Tuning the biaxial strain in the (001) plane to reach a chosen volume per atom in WMoTe2Se2 (P2_1/m)

Here is the question. At which biaxial strain in the (001) plane does the volume per atom of WMoTe2Se2 (P2_1/m) reach 22.914 Å³, within 0.030 Å³? We answer it with PBE+D3(BJ) calculations in VASP. Nothing between the listed points is computed. The available settings are -1.6, -0.8, 0, +0.8 and +1.6 %.

Start with -1.6 %. The value comes out at 22.538 Å³. The value came out too low. What we know is that stretching a crystal usually gives it more volume. So 0 % is the sensible next step. It gives 22.821 Å³. Use the last two points for a linear estimate. That gives about +0.53 %. The available setting nearest to it is +0.8 %, with 22.930 Å³. This is close enough to 22.914 Å³. We are done, after three runs.